### Finding the biaxial strain in the (001) plane that gives Sr3NbGaO7 (I4mm) a chosen minimum direct gap

Which biaxial strain in the (001) plane yields a minimum direct gap of 1.29 eV (within 0.02 eV) for Sr3NbGaO7 (I4mm)? We answer with PBEsol calculations in VASP. Runs are possible at -2, -1, 0, +1 and +2 %, and at no other setting.

At +2 %, the first calculation yields 0.82 eV. We start at the end of the available settings, and the value comes out too low. The remaining settings all lie on one side, so we take 0 % next and find 1.03 eV. The last two runs, joined by a straight line, reach the target near -2.5 %. The run at -2 %, the nearest setting, returns 1.29 eV. This matches the target 1.29 eV within the tolerance, so no further run is needed. The search uses three runs.

All runs from the steps above appear below, in the order of calculation.

| strain (%) | minimum direct gap (eV) |
|---|---|
| 2 | 0.82 |
| 0 | 1.03 |
| -2 | 1.29 |